At which pressure does the lattice parameter a of MoP (WC type) reach 3.2257 Å, within 0.0030 Å? This is answered by calculations with PBE in Quantum ESPRESSO 7.5. Within this protocol, a run can be made at each of 0, 2.5, 5 and 10 GPa, and at no setting outside this list.

The first run, at 0 GPa, gives 3.2398 Å. So far the result is too high. It is known that pressure usually shortens the lattice parameters. The search therefore continues with 5 GPa, and the calculation returns 3.2109 Å.

The last two runs, joined by a straight line, point to roughly 2.4 GPa. The closest setting that can be used is 2.5 GPa, and it yields 3.2248 Å. This value satisfies the tolerance, so the protocol stops at this point.